Among 10 crystals of space group Cmm2, a crystal with a band gap of 0.684 eV (tolerance 0.040 eV) is sought. Each candidate is calculated separately with optB88-vdW in CP2K 2026.2. Earlier calculations give the following values of volume per atom for the candidates.

```
candidate,volume per atom (Å³)
Ta2MoO8,13.9
SiGe2Sn3C2,21.0
B2AsN,14.2
AlBN2,12.0
Ta2ReW3,16.5
ScBN2,13.3
Ta2NbW3,17.0
Si5Ge3,21.6
B2PN,13.0
Ta2W3Mo,16.7
```

In earlier results for crystals of space group Cmm2, crystals with a larger volume per atom mostly had a smaller band gap, and this is used to direct the search.

Candidate 1: Si5Ge3. Calculated band gap: 0.558 eV.

The value is too low. SiGe2Sn3C2, with its smaller volume per atom of 21.0 Å³, is calculated next and yields 0.000 eV.

SiGe2Sn3C2 moves the result in the wrong direction. The rule based on volume per atom does not hold in this case, and the search is continued. Since the value falls short of the target, the search moves to a smaller volume per atom. Ta2NbW3, at 17.0 Å³, gives 0.000 eV.

Since the value falls short of the target, the search moves to a smaller volume per atom. B2AsN, at 14.2 Å³, gives 0.688 eV.

B2AsN meets the target with 0.688 eV. The search required four runs.